Using GPAW with PBEsol, we determine the strain along a shortest lattice vector under uniaxial stress at which the ionisation energy of BiSbSe3 (single layer) comes to 5.59 eV, allowing a tolerance of 0.01 eV. Runs are limited to -2, -1, 0, +1 and +2 %, and no intermediate settings are available.

At 0 %, the starting point, the result is 5.62 eV. As the result is too high and the direction of change is not yet known, a second calculation follows at -1 %. It yields 5.57 eV. The settings -1 % and 0 % are neighbours, and their results bracket the target of 5.59 eV. Neither result is within the tolerance, so no setting satisfies the search. The best available is -1 %, which gives 5.57 eV, while a linear estimate places the target at about -0.6 %.